### What thickness of a film with (001) faces gives Mo (bcc) the surface energy we are after

At what thickness of a film with (001) faces does the surface energy of Mo (bcc) reach 3.582 J/m², to within 0.020 J/m²? Calculations with SevenNet-l3i5 in SevenNet answer the question. The choice is limited, as the calculations can be carried out only at 6.3, 7.8, 9.4 and 11 Å.

Starting at 6.3 Å, we obtain 3.131 J/m². The search began at an extreme setting, and the result came out too low. That leaves settings on one side only. Trying 7.8 Å next gives 3.515 J/m². The direction was right but the step too short, so the next run goes further, to 9.4 Å, and yields 3.537 J/m². That moved in the right direction but fell short, so we go further, to 11 Å, and get 3.578 J/m². The result is within the tolerance, so the search finishes after four runs.